We look for a crystal with an elastic constant C13 of 36 GPa, give or take 3 GPa, among 9 crystals that contain nitrogen. Each candidate is calculated in turn with optB88-vdW in SIESTA. The candidates and their mean nearest-neighbour distance, as known from earlier calculations, are these:

```
candidate,structure,mean nearest-neighbour distance (Å)
Sr2NF,R-3m,2.62
GaBN2,R3m,1.67
ZrHfN2,P4/mmm,2.29
YScAlN3,P3m1,2.23
La2PN,P4/mmm,2.87
Y2PN,P4/mmm,2.66
HfGeN2,P4/mmm,2.30
Y2InN3,P-3m1,2.41
YAlN2,P3m1,2.02
```

In crystals that contain nitrogen, as earlier results show, the elastic constant C13 mostly decreases as the mean nearest-neighbour distance becomes larger. This served as our guide in the search.

1. For GaBN2, the first candidate, the calculated elastic constant C13 is 100 GPa.
2. To bring the value down, we take Y2InN3, which has a larger mean nearest-neighbour distance (2.41 Å). This gives 80 GPa.
3. Too high, so we move to a larger mean nearest-neighbour distance. The candidate La2PN has 2.87 Å and gives 38 GPa.

This crystal therefore meets the requirement, which completes the search after three runs.